Which biaxial strain in the (001) plane brings the minimum direct gap of LaInCu2O4 (C2/m) to 1.357 eV, within 0.020 eV? PBE calculations in the unnamed plane-wave code give the answer. The only available settings are -2, -1, 0, +1 and +2 %.

A first run at 0 % yields 1.183 eV.
This is below the target. With a single run the direction is unclear, so +2 % is tried next: 0.981 eV.
The linear estimate from the last two runs is about −1.7 %, so the next run is at −2 %, the nearest setting: 1.370 eV.
This meets the target of 1.357 eV within tolerance, and no further runs are needed.